### Finding a prescribed work function within films that contain nickel

The task is to find, among 13 films that contain nickel, a crystal whose work function is 4.9 eV, with a tolerance of 0.1 eV. Each candidate is calculated in turn using r2SCAN in the unnamed plane-wave code. Previous calculations provide the mean nearest-neighbour distance of each candidate, and the table below gathers them together.

| candidate | crystal structure | film | mean nearest-neighbour distance (Å) |
|---|---|---|---|
| NiW(110) | P4/mmm | 5.6 Å | 2.551 |
| AlNiCu2(110) | F-43m | 6.0 Å | 2.435 |
| MnNiF6(11-20) | R-3 | 7.4 Å | 1.800 |
| CoNiSiGe(001) | P2_1/m | 11.7 Å | 2.266 |
| Ni4SiGe(010) | – | 10 Å, Ge at the surface | 2.304 |
| FeNi(001) | Pmma | 17.2 Å | 2.452 |
| LuNi2Ge2(100) | I4/mmm | 6.0 Å | 2.408 |
| KNi2Se2(100) | I4/mmm | 5.8 Å | 2.476 |
| NiTe(11-20) | NiAs type | 9.9 Å | 2.540 |
| Ni2SiGe(100) | – | 9 Å, Ge at the surface | 2.328 |
| NiAsP(010) | Pca2_1 | 11.1 Å | 2.248 |
| LiNi2Sn(110) | Heusler | 4.2 Å | 2.497 |
| NiSi2(110) | fluorite | 13.5 Å | 2.294 |

The choice is guided by earlier results for films that contain nickel, in which those with a larger mean nearest-neighbour distance mostly have a smaller work function.

For the first candidate, NiTe(11-20), the work function comes out at 4.7 eV.

Since the value falls short of the target, the next candidate should have a smaller mean nearest-neighbour distance. This is LiNi2Sn(110), at 2.497 Å, which yields 3.8 eV.

The result for LiNi2Sn(110) runs against the expected tendency and moves away from the target. Other things besides mean nearest-neighbour distance must play a part, so the search continues. As the result lies below the target, the next choice is Ni4SiGe(010), with a smaller mean nearest-neighbour distance of 2.304 Å. It gives 4.7 eV.

From the last two results, a straight line suggests a mean nearest-neighbour distance of about 2.261 Å. The remaining candidate closest to this is CoNiSiGe(001) (2.266 Å), giving 4.3 eV.

This goes against the rule of thumb: CoNiSiGe(001) lies further from the target than before. Mean nearest-neighbour distance is therefore not all that matters, and we carry on. Since the value falls short of the target, the next candidate should have a smaller mean nearest-neighbour distance. This is NiAsP(010), at 2.248 Å, which yields 4.8 eV.

This is the crystal that was sought, so the search stops after five runs.